# Biaxial strain in the (0001) plane as a means of setting the strain normal to the plane of Zr2Ti2VN5 (R-3m)

For Zr2Ti2VN5 (R-3m), we seek the biaxial strain in the (0001) plane that brings the strain normal to the plane to 1.29 %, allowing a deviation of 0.10 %. The values come from SIESTA calculations with PBE. Calculations are available at -1.6, -0.8, +0.8 and +1.6 % and at no other settings.

Starting at -0.8 % gives a value of 0.65 %.

The value so far is too low. Since a crystal that is stretched in a plane usually gets thinner across it, the next setting is -1.6 %, which gives 1.30 %.

That is close enough to the target of 1.29 %, so no further run is needed.